We wish to know the pressure at which the band gap of Li5BrCl4 (Immm) comes to 7.993 eV, give or take 0.002 eV. Calculations with PBE0@PBE, carried out in GPAW 26.7.0, will settle the question. It should be borne in mind that the atomic positions and cell shapes come from a prior relaxation with PBEsol. The settings at which a run can be made are 0, 2.5, 5, 7.5 and 10 GPa, and none besides.

The opening run is made at 0 GPa, and it returns 7.669 eV. With the first run made at a limit of the range and its value too low, settings on only one side are left for consideration. 5 GPa is selected next. The result is 7.980 eV. Not far enough yet, although the direction is right. A run further on, at 7.5 GPa, returns 7.989 eV. The last step went the right way but not far enough, so we go further, to 10 GPa. This gives 7.993 eV. The target is reached at 10 GPa, where the value is 7.993 eV, after four runs.